# Search over pressure for a target mean nearest-neighbour distance in W6Mo (C2/m)

The question is at which pressure the mean nearest-neighbour distance of W6Mo (C2/m) reaches 2.711 Å, within 0.003 Å. Calculations with EAM in LAMMPS 22 Jul 2025 answer it. Runs are available only at 0, 3, 6 and 12 GPa.

The first setting is 0 GPa. It gives 2.737 Å. The last result was too high. The next setting was chosen on the side indicated by a known effect. That effect is that pressure usually brings the atoms closer together. With 6 GPa, the value is 2.720 Å.

From a straight line through the last two runs, the target lies at about 9.2 GPa. At 12 GPa, the nearest setting, the result is 2.704 Å. The settings 6 GPa and 12 GPa are neighbours. The target of 2.711 Å lies between their results. Neither result is within the tolerance. The closer one is 12 GPa, with 2.704 Å. A straight line between the two results reaches the target at about 9.4 GPa.